I wanted to find the biaxial strain in the (0001) plane at which the transverse speed of sound of Si3Sn (P3m1) reaches 3.380 km/s, within 0.010 km/s, using PBEsol calculations in Quantum ESPRESSO 7.5. The available settings are limited to -2, -1, 0, +1 and +2 %, and I have no runs at any other value.

The first run, at 0 %, gave 3.331 km/s. With the value too low and only one run done, I chose +1 % as a probe. It gave 3.376 km/s. The result lies within the tolerance of the target, so no further runs are needed.